Calculations with SevenNet-l3i5, run in SevenNet 0.13.0, are used here to find which of 11 crystals of four elements has an elastic constant C11 of 184 GPa, within a tolerance of 9 GPa, testing one candidate at a time. Here is the volume per atom for each candidate, as found in earlier calculations.

| candidate | volume per atom (Å³) |
|---|---|
| Mn2Cd2Te3Se (P3m1) | 25.42 |
| Ni3SnPbS2 (R-3m) | 17.53 |
| MgZnSn2O6 (R3) | 11.83 |
| Gd2TiAlO6 (P4/mmm) | 11.18 |
| Ba2ScZrO6 (Fm-3m) | 15.19 |
| CoRuSi2Sb2 (R3m) | 17.28 |
| La2TiSnO6 (R-3) | 14.64 |
| CoNiRuSi6 (I4mm) | 13.70 |
| Sc2GaInO6 (P-3m1) | 12.63 |
| Mg4NbInO8 (I-4) | 14.17 |
| MnFeW4B4 (P4/m) | 10.64 |

Previous results for crystals of four elements point to a pattern. Those with a larger volume per atom tend to have a lower elastic constant C11, and this pattern steers the search. The calculation for CoNiRuSi6, the first candidate, gives 203 GPa. The result is above the target. Turning to a crystal with a larger volume per atom, we pick La2TiSnO6 (14.64 Å³) and get 189 GPa. The target of 184 GPa has now been reached closely enough, and this crystal ends the search after two runs.